For WSnO5 (Pmn2_1), the mean nearest-neighbour distance should reach 1.8966 Å, give or take 0.0007 Å. The setting varied is the biaxial strain in the (001) plane, and each run uses PBE in VASP. Runs are available only at the following settings: -3, -2, -1 and 0 %.

The search starts at -2 %, which gives 1.8905 Å.
At this point the value is too low. We know that stretching a crystal usually moves its atoms apart. Following that, the next choice is -1 %, and the result is 1.8962 Å.
That falls within the tolerance, which completes the search in two runs.